## Tuning the density of NiPdSn2 (Pmc2_1) by strain along [010] under uniaxial stress

At which strain along [010] under uniaxial stress does the density of NiPdSn2 (Pmc2_1) come to 8.97 g/cm³, to within 0.01 g/cm³? Calculations with PET-OMat-S in UPET are used to find out. Calculations are available only at the following settings: -3, -1.5, 0, +1.5 and +3 %.

The first run, at 0 %, gives 9.05 g/cm³. Given that the present value is too high and that stretching a crystal usually lowers its density, the appropriate next setting is +3 %. It gives 8.97 g/cm³. This is within the tolerance, and the search ends.